### Finding the strain along [001] under uniaxial stress that gives ZrHfV2Si2Ge2 (Pmm2) the mean nearest-neighbour distance I want

The aim is to locate the strain along [001] under uniaxial stress for which the mean nearest-neighbour distance of ZrHfV2Si2Ge2 (Pmm2) comes to 2.6144 Å within 0.0004 Å, using PET-OMAD-S in UPET. We can run the calculation at -2.25, -1.5, -0.75 and 0 % and at no other setting.

The search begins at 0 %, which gives 2.6086 Å.

The first run used the setting at the very end of the range, and its result was too low, so the search continued with the settings on the only side left, beginning with −0.75 %. It gave 2.6120 Å.

Following a linear estimate based on the last two runs, the target lies near −1.28 %. The nearest available choice, −1.5 %, gives 2.6146 Å.

That falls within the tolerance, so no further runs are needed.